This search varies the thickness of a film with (11-20) faces for CdS (wurtzite) until its electron affinity comes within 0.03 eV of 4.41 eV. Each run uses PBEsol in GPAW with local orbitals. Runs are possible only at 4.1, 6.2, 8.3 and 10.3 Å.

The first run, at 8.3 Å, gives 4.32 eV.
The result falls short of the target. With one run the direction is unknown, so the next run uses 6.2 Å, which gives 4.09 eV.
The value moved away from the target. We turn around and try 10.3 Å, which gives 4.39 eV.
The result is close enough to the target of 4.41 eV. The search stops here.